Which of 12 films that contain indium has a surface energy of 1.463 J/m², within 0.020 J/m²? The surface energy is computed one candidate at a time with PET-OMAD-S in UPET 0.3.1. Each candidate's mean nearest-neighbour distance, from earlier calculations:

| candidate | crystal structure | film | mean nearest-neighbour distance (Å) |
|---|---|---|---|
| In2Pt(110) | antifluorite | 9.0 Å | 2.7195 |
| In3Sb2As(11-20) | P3m1 | 9.0 Å | 2.7238 |
| MgHfIn2O6(11-20) | P-3m1 | 5.2 Å | 2.0486 |
| InAu3BiSb(010) | P2_1/m | 6.1 Å | 2.7688 |
| Al5InAs6(010) | Cm | 18.3 Å | 2.4602 |
| Al3In2As3P2(11-20) | R3m | 4.0 Å | 2.4121 |
| AlGaIn4As6(010) | Cm | 12.6 Å | 2.5240 |
| AlIn3As2P2(010) | Cm | 6.2 Å | 2.4763 |
| In2AgAsSe2(100) | I-4m2 | 10.7 Å | 2.5893 |
| AlGaInSb3(100) | Imm2 | 4.4 Å | 2.6503 |
| GaInSbAs(11-20) | R3m | 8.5 Å | 2.5668 |
| GaInN2(010) | Cm | 6.7 Å | 1.9447 |

The choice uses a trend from earlier results for films that contain indium: where the mean nearest-neighbour distance is larger, the surface energy is mostly lower.

Starting with In2AgAsSe2(100): 0.430 J/m². Fell short. Next, GaInN2(010), whose mean nearest-neighbour distance is smaller at 1.9447 Å, gives 1.477 J/m². So this one matches 1.463 J/m², and the search ends here.